### Searching over the biaxial strain in the (0001) plane for a wanted maximum zone-centre phonon frequency without LO shift in GaInAsP (P3m1)

The target for GaInAsP (P3m1) is a maximum zone-centre phonon frequency without LO shift of 319.51 cm⁻¹, within 0.70 cm⁻¹. The setting to find is the biaxial strain in the (0001) plane, and PET-OMAD-S calculations in UPET 0.3.1 are used for it. Only a fixed set of settings can be run here: -2.4, -1.2, 0, +1.2 and +2.4 %.

We start at 0 % and get 310.54 cm⁻¹. The value is below the target. To see which way the setting acts, we try +1.2 % and get 307.31 cm⁻¹. The linear estimate from the last two runs is about -3.3 %. The closest available setting is -2.4 %, and it gives 319.24 cm⁻¹. Close enough to the target of 319.51 cm⁻¹. The search ends after three runs.